How the biaxial strain in the (100) plane can bring NbRu2WO8 (P2/m) to a wanted density

This part of the report searches for the biaxial strain in the (100) plane that gives NbRu2WO8 (P2/m) a density of 7.43 g/cm³, within 0.01 g/cm³, based on calculations with PBE in VASP. Only the settings -0.8, 0, +0.8 and +1.6 % were available for the runs.

The first run, at +0.8 %, gives 7.40 g/cm³. It is known that stretching a crystal usually lowers its density. As the current value was too low, this pointed towards 0 %, and that run returned 7.44 g/cm³. Since this result lies within the tolerance, the search was complete after two runs. From interpolation between the runs, the setting that gives exactly 7.43 g/cm³ is about +0.200 %.